## Which biaxial strain in the (0001) plane gives BaAl2B2O7 (R32) the in-plane stress we want?

We want to know at which biaxial strain in the (0001) plane the in-plane stress of BaAl2B2O7 (R32) comes to -2.7 GPa, allowing 0.3 GPa either way. CHGNet 0.3.0 calculations in the chgnet package will tell us. Keep in mind that runs exist for -3, -1.5, +1.5 and +3 % only.

Our first run is at +1.5 %. The result is 1.6 GPa.

We move to -3 %, since the value so far is too high and more stretching needs more tensile stress. This run gives -2.7 GPa. We are within the tolerance now, so the search stops here after two runs.